Calculations with PET-OMat-S, performed in UPET 0.3.1, are used to determine the biaxial strain in the (001) plane at which Sn2Pb6Te5Se3 (Amm2) attains a density of 7.497 g/cm³, within 0.008 g/cm³. No settings other than -0.5, 0, +0.5 and +1 % are accessible to calculation.

Starting at 0 %, the calculation gives 7.440 g/cm³.
At this stage the result was too low. It is known that stretching a crystal usually lowers its density. Accordingly, the search moved to -0.5 %, where the calculated value was 7.498 g/cm³.
As this is within the tolerance of the target value, no further runs were made. The search required two runs.
An interpolation between the runs gives about -0.491 % for exactly 7.497 g/cm³.